Finding the pressure that gives Cu2IrReN6 (R-3) a target density

Calculations with PET-OMat-S, done in UPET, are used to find the pressure at which the density of Cu2IrReN6 (R-3) comes to 9.939 g/cm³, within a tolerance of 0.030 g/cm³. For reference, the available settings are 0, 4, 8, 12 and 16 GPa, and no others.

At 0 GPa, the first calculation yields 9.352 g/cm³. It is known that pressure raises the density. With the current value too low, the next setting to try is 8 GPa, which yields 9.646 g/cm³. A linear estimate from the last two runs puts the target near 16.0 GPa. The closest setting that can be used is 16 GPa, and it gives 9.920 g/cm³. The result meets the target within the tolerance, which ends the search after three runs.